Calculations with PET-OMat-S in UPET search 9 crystals of space group P4/mmm that contain tungsten for a Young's modulus of 166 GPa, within 7 GPa, one candidate at a time.

For each candidate, earlier calculations already provide the volume per atom. The following table summarises these values.

\begin{tabular}{lr}
\hline
candidate & volume per atom (Å³) \\
\hline
RuW & 15.024 \\
TaNbW2 & 17.103 \\
VW2MoSi8 & 13.453 \\
WSeO2 & 18.663 \\
W3MoO12 & 14.240 \\
NbAl6W & 15.591 \\
Ti2Al12WMo & 15.415 \\
WTeO2 & 20.984 \\
HfWO4 & 10.837 \\
\hline
\end{tabular}

For crystals of space group P4/mmm that contain tungsten, earlier results link a larger volume per atom to a lower Young's modulus in most cases, and the search relies on this link. A calculation for HfWO4, the first candidate, yields 340 GPa. Too high, so we pick a crystal with a larger volume per atom. The choice is TaNbW2, at 17.103 Å³, which gives 168 GPa. This crystal fits the target of 166 GPa, and the search concludes after two runs in total.